Searching among crystals of space group P3m1 for a given longitudinal speed of sound

There are 10 crystals of space group P3m1 to choose from. We want one whose longitudinal speed of sound is 4.25 km/s, within 0.04 km/s, and we calculate one candidate at a time with EAM in LAMMPS 22 Jul 2025. Earlier calculations provide a useful starting point. The table lists the volume per atom of every candidate.

```
candidate	volume per atom (Å³)
Fe3CoPt2	12.5
CoNi2Pd	12.2
Co2Ni3Pd	11.8
Al2Cu3Ag	14.5
AlCu7Ag8	15.1
Fe3NiPdPt	12.1
CoNiCu	11.3
Fe2Co5Pt3	12.5
Fe2PdPt	13.1
Co5Ni2Pt3	12.5
```

We can make use of earlier results for crystals of space group P3m1. In those, the volume per atom and the longitudinal speed of sound mostly move in opposite directions, so a larger volume per atom points to a lower longitudinal speed of sound.

First in line is Co5Ni2Pt3. The calculated longitudinal speed of sound is 4.48 km/s.

We are above the target, so the next crystal should have a larger volume per atom. Fe2PdPt fits, with 13.1 Å³, and gives 4.24 km/s.

This crystal meets the target of 4.25 km/s. The search took two runs.